Using PBEsol in the unnamed code, the surface energy is calculated for one candidate after another, in order to find which of 13 films that contain tungsten reaches 0.9 J/m² within 0.1 J/m². Earlier calculations give the following values of mean nearest-neighbour distance for the candidates.

<table>
<tr><th>candidate</th><th>crystal structure</th><th>film</th><th>mean nearest-neighbour distance (Å)</th></tr>
<tr><td>NiWO4(110)</td><td>P2/c</td><td>3.5 Å</td><td>1.88</td></tr>
<tr><td>WMoC(001)</td><td>P2_12_12</td><td>6.0 Å</td><td>2.06</td></tr>
<tr><td>WTeO6(10-10)</td><td>R-3</td><td>5.9 Å</td><td>1.80</td></tr>
<tr><td>NbW8(100)</td><td>I4/mmm</td><td>14.3 Å</td><td>2.68</td></tr>
<tr><td>Nb4WMo5(110)</td><td>P4/mmm</td><td>4.5 Å</td><td>2.59</td></tr>
<tr><td>ZrWC2(11-20)</td><td>P-6m2</td><td>6.1 Å</td><td>2.08</td></tr>
<tr><td>ThWB4(010)</td><td>Cmmm</td><td>14.4 Å</td><td>2.04</td></tr>
<tr><td>W2SiC(11-20)</td><td>P-6m2</td><td>8.9 Å</td><td>2.21</td></tr>
<tr><td>TiWO5(100)</td><td>Pmn2_1</td><td>3.8 Å</td><td>1.78</td></tr>
<tr><td>WGe2(101)</td><td>I4/mmm</td><td>6.1 Å</td><td>2.63</td></tr>
<tr><td>Ta4W(100)</td><td>I4/m</td><td>3.6 Å</td><td>2.65</td></tr>
<tr><td>TiWO4(100)</td><td>I-4m2</td><td>5.8 Å</td><td>1.86</td></tr>
<tr><td>AlWO4(110)</td><td>C2/m</td><td>14.5 Å</td><td>1.87</td></tr>
</table>

Among films that contain tungsten, a larger mean nearest-neighbour distance has in earlier results mostly gone with a higher surface energy, and the search is guided accordingly.

The search begins with AlWO4(110). Its surface energy is calculated to be 1.6 J/m². As the value exceeds the target, the next candidate should have a smaller mean nearest-neighbour distance. This is WTeO6(10-10), at 1.80 Å, which gives 0.8 J/m². As this agrees with the target value of 0.9 J/m² within the tolerance, this crystal is the one sought.